Among 9 films with (010) faces, we look for one that reaches an ionisation energy of 5.958 eV, within 0.050 eV, calculating each candidate with HSE06@PBE in GPAW 26.7.0. The crystal structures come from an earlier relaxation with PBEsol.

The following table collects the band gap of the candidates, as earlier calculations give it.

<table>
<tr><th>candidate</th><th>crystal structure</th><th>film</th><th>band gap (eV)</th></tr>
<tr><td>AlGaInP3(010)</td><td>Cm</td><td>7.9 Å</td><td>2.077</td></tr>
<tr><td>ZnSiS3(010)</td><td>Cc</td><td>16.7 Å</td><td>2.752</td></tr>
<tr><td>ZnCd2SeS2(010)</td><td>Imm2</td><td>12.2 Å</td><td>2.385</td></tr>
<tr><td>Ga2Se3(010)</td><td>–</td><td>12 Å, Se at the surface</td><td>2.146</td></tr>
<tr><td>BaGa2As2(010)</td><td>P2_1/c</td><td>19.7 Å</td><td>1.422</td></tr>
<tr><td>K4TeC4S3N4(010)</td><td>–</td><td>13 Å, Te at the surface</td><td>4.625</td></tr>
<tr><td>Sn2S3(010)</td><td>Pnma</td><td>3.8 Å</td><td>3.071</td></tr>
<tr><td>AlGa2N3(010)</td><td>Imm2</td><td>9.5 Å</td><td>3.346</td></tr>
<tr><td>MgSnO2(010)</td><td>P2_1/m</td><td>7.1 Å</td><td>2.736</td></tr>
</table>

Earlier results for films with (010) faces show that those with a larger band gap mostly have a higher ionisation energy, and this guides the choice of the next candidate. We begin with ZnCd2SeS2(010) and obtain 6.383 eV. This is too high, so the next candidate has a smaller band gap: AlGaInP3(010), with 2.077 eV. It gives 5.915 eV. That matches the target of 5.958 eV, and the search stops after two runs.